# A screen of crystals that contain oxygen for a target density

Candidates are calculated one after another until one has a density of 6.5 g/cm³, within 0.2 g/cm³. The pool holds 12 crystals that contain oxygen. The method is PBE in VASP 6.6.1.

The table gives the known mean atomic mass for every candidate.

```
candidate	structure	mean atomic mass (u)
Ta3NbO8	P4/mmm	64
MgCo5O6	Cm	35
Ba2Sr2RuMoO8	Amm2	55
Mg2ZrTiO6	Fm-3m	28
Sn2CO2	I-4m2	56
ZrHfSi2O8	Pm	38
InBiTeO2	I4mm	97
TiSi3O8	P-4	22
Na2TiPbO4	I-4m2	46
Mg2NbGeO6	R3	31
InAg3O2	R-3m	78
TiCrPb2O6	P4/mmm	61
```

The choice of candidate follows a rule for crystals that contain oxygen. In earlier results, a higher mean atomic mass mostly came with a higher density. The first candidate is InBiTeO2. Its density comes out as 8.1 g/cm³. The value is too high. The search moves to a lower mean atomic mass. For InAg3O2, with 78 u, the result is 6.5 g/cm³. This is the crystal sought. The search stops after two runs.